### Search among crystals that contain germanium for a prescribed maximum zone-centre phonon frequency without LO shift

The search covers 9 crystals that contain germanium, with the aim of finding a maximum zone-centre phonon frequency without LO shift of 593.5 cm⁻¹ (tolerance 20.0 cm⁻¹). Candidates were calculated one after another with PET-OMat-S in UPET. Known values of the mean atomic mass for the candidates are as follows.

```
candidate    structure  mean atomic mass (u)
ZnGeN2           I-42d                 41.51
Ge2PbC3           P3m1                 64.75
CoIr3Si2Ge2       P4mm                104.63
NiIrGe          Pmn2_1                107.85
Ti3CoSi3Ge          Pm                 44.93
Si4GeC5            R3m                 24.50
Ba4GeBr4         P-43m                104.62
Ge3C               R3m                 57.48
Mg2SiGeN4         P2_1                 25.67
```

The choice of candidates relied on earlier results for crystals that contain germanium, in which the maximum zone-centre phonon frequency without LO shift is mostly lower where the mean atomic mass is higher.

The first candidate is Mg2SiGeN4, with a maximum zone-centre phonon frequency without LO shift of 877.9 cm⁻¹. Too high. Moving to a higher mean atomic mass, the next candidate is Ge3C (57.48 u), which yields 594.5 cm⁻¹. This crystal meets the criterion, and the search stops here.